Our task is to find, among 11 crystals that contain aluminium, a crystal with a minimum direct gap of 3.647 eV, within 0.200 eV. Each candidate gets its own DD-RSH-CAM calculation in VASP. We don't relax the structures in these runs. That step uses HSE06, a different method, and happens first.

The mean atomic mass is known for each crystal, and we list it below:

| candidate | mean atomic mass (u) |
|---|---|
| Al5Sb3Te3 (Pmm2) | 80.27 |
| NbAlPb2O6 (Fm-3m) | 63.03 |
| LaLuAl2O6 (P-3m1) | 46.38 |
| AlAgS2 (I-42d) | 49.74 |
| AlGaCu2Te4 (I-4) | 91.77 |
| AlAgS2 (P3m1) | 49.74 |
| AlInAs2 (P3m1) | 72.91 |
| AlGaCu2Se4 (I-4) | 67.46 |
| Al4C3 (R-3m) | 20.57 |
| NbAlO4 (C2/m) | 30.65 |
| AlAgSe2 (I-42d) | 73.20 |

For crystals that contain aluminium, earlier results tell us something useful: when the mean atomic mass is higher, the minimum direct gap is mostly smaller. So we let the mean atomic mass steer the search.

First up is LaLuAl2O6. It comes out at 6.779 eV. Since we're above the target, we try Al5Sb3Te3, with its higher mean atomic mass of 80.27 u. It gives 1.573 eV. The linear estimate from our last two results points to a mean atomic mass of about 66.77 u. We take AlGaCu2Se4, nearest at 67.46 u, and get 2.300 eV. That lands too low. We choose AlAgS2 (I-42d), which has a lower mean atomic mass of 49.74 u, and get 3.699 eV. So this is the crystal we are looking for, and we stop after four runs.